Which strain along [1-100] under uniaxial stress gives GaAlAs2 (R3m) a uniaxial stress of -1.758 GPa, within 0.300 GPa? Each run is a PBE calculation in GPAW. Only the settings -3, -1.5, +1.5 and +3 % are open for runs.

The first run, at -3 %, gives -3.153 GPa. So far the result is too low. Because more stretching needs more tensile stress, the search moves to -1.5 %. The result there is -1.571 GPa. That is near enough to -1.758 GPa, so the search ends after two runs.